Using SevenNet-l3i5 in SevenNet 0.13.0, we calculate the substitution energy of 12 selenium-doped crystals that contain nitrogen one by one until one reaches 2.03 eV within 0.10 eV. The table below lists the distance to the site's neighbours of every candidate from earlier calculations.

| candidate | crystal structure | defect | mean distance to neighbours (Å) |
|---|---|---|---|
| ZrN | rock salt | Se-doped, cell of 54 atoms | 2.544 |
| GeN2 | Pa-3 | Se-doped, cell of 24 atoms | 1.833 |
| Ca3SbN | Pm-3m | Se-doped, cell of 35 atoms | 3.455 |
| InAlN2 | R3m | Se-doped, cell of 28 atoms | 2.465 |
| BaSrCa2N2Cl2 | R3m | Se-doped, cell of 32 atoms | 3.040 |
| Si3N4 | P6_3/m | Se-doped, cell of 28 atoms | 2.258 |
| Sc4In3N7 | C2/m | Se-doped, cell of 28 atoms | 2.572 |
| InN | wurtzite | Se-doped, cell of 48 atoms | 2.037 |
| Si2GeN4 | P2_1/m | Se-doped, cell of 28 atoms | 2.366 |
| TiN | rock salt | Se-doped, cell of 32 atoms | 2.368 |
| MgCN2 | R-3m | Se-doped, cell of 64 atoms | 1.718 |
| Zr3HfN4 | C2/m | Se-doped, cell of 32 atoms | 2.521 |

Among selenium-doped crystals that contain nitrogen, a larger distance to the site's neighbours mostly goes with a lower substitution energy, according to earlier results. The search uses this to pick the next candidate.

1. Se-doped TiN comes first and gives 4.32 eV.
2. Too high. The next candidate, Se-doped BaSrCa2N2Cl2, has a larger distance to the site's neighbours (3.040 Å) and yields 1.11 eV.
3. The value falls short, so we move to Se-doped Sc4In3N7, with a smaller distance to the site's neighbours of 2.572 Å. It returns 2.01 eV.

With this result the search finds its crystal and stops after three runs.